Setting the mean nearest-neighbour distance of ZrHfN2 (P4/mmm) by strain along [110] under uniaxial stress

At which strain along [110] under uniaxial stress does the mean nearest-neighbour distance of ZrHfN2 (P4/mmm) reach 2.279 Å, within 0.002 Å? BLYP calculations in SIESTA 5.4.2 are used to find out. Runs are available only at -1.5, -1, -0.5 and 0 %.

The first run, at 0 %, gives 2.314 Å. The last result is too high. Given that stretching a crystal usually moves its atoms apart, the search continues with -0.5 %. The result there is 2.303 Å. A linear estimate from the last two runs puts the target near -1.59 %. The closest setting available is -1.5 %, and it yields 2.280 Å. This meets the target of 2.279 Å within the allowed deviation. No further runs are needed.